**V4CN3 (Pm-3m): determination of the strain along [001] under uniaxial stress required for a specified volume per atom**

The task is to find the strain along [001] under uniaxial stress at which the volume per atom of V4CN3 (Pm-3m) reaches 8.718 Å³, to within 0.009 Å³. Calculations with PET-OMat-S in UPET 0.3.1 are used to answer it. Runs are limited to -3.6, -2.4, -1.2 and 0 %, and no intermediate settings are available.

We began at 0 %, which gives 8.840 Å³.
With the current result too high, the search moves to −2.4 %, because stretching a crystal usually gives it more volume. The new value is 8.724 Å³.
That is close enough to the target, and the search stops at this point.